Matching a required maximum zone-centre phonon frequency without LO shift across crystals that contain phosphorus

Which of the 11 crystals that contain phosphorus has a maximum zone-centre phonon frequency without LO shift of 394.0 cm⁻¹, within 20.0 cm⁻¹? To answer this, candidates were calculated one after another with PBEsol in the unnamed code. For reference, the previously calculated mean nearest-neighbour distance of each candidate is given in the table.

```
candidate    structure  mean nearest-neighbour distance (Å)
GeSn2P4         P2_1/m                                 2.42
Ga4SbP3            R3m                                 2.38
Al5GaP6           P3m1                                 2.37
ZnGeP2           I-42d                                 2.34
TlBAsP             R3m                                 2.15
Al5GaP3N3         P3m1                                 2.04
Al3InAsP3         Pmm2                                 2.41
AlP        zinc blende                                 2.37
In5As4P            I-4                                 2.59
Ga2AsP          Pmn2_1                                 2.38
In2AsP             R3m                                 2.58
```

The selection relied on a trend seen in earlier results for crystals that contain phosphorus, in which a larger mean nearest-neighbour distance usually accompanies a lower maximum zone-centre phonon frequency without LO shift.

The search started with Ga2AsP, yielding 364.7 cm⁻¹.

To raise the value, a candidate with a smaller mean nearest-neighbour distance was selected. ZnGeP2, with 2.34 Å, gave 386.4 cm⁻¹.

As the value lies within the tolerance, this is the crystal sought, found after two runs.